The goal is the biaxial strain in the (001) plane that brings the minimum direct gap of AlGa3P4 (Amm2) to 1.525 eV, within 0.007 eV. We calculate with PBEsol in VASP. The data set contains runs at -1.5, -0.75, 0, +0.75 and +1.5 % only.

The first run, at -0.75 %, gives 1.512 eV. Too low, but one run leaves the direction unknown. We therefore run at 0 %, which yields 1.493 eV. A straight line through the last two runs reaches the target at about -1.26 %. The nearest available setting is -1.5 %, which gives 1.530 eV. That matches the target of 1.525 eV within the tolerance, and the search ends after three runs.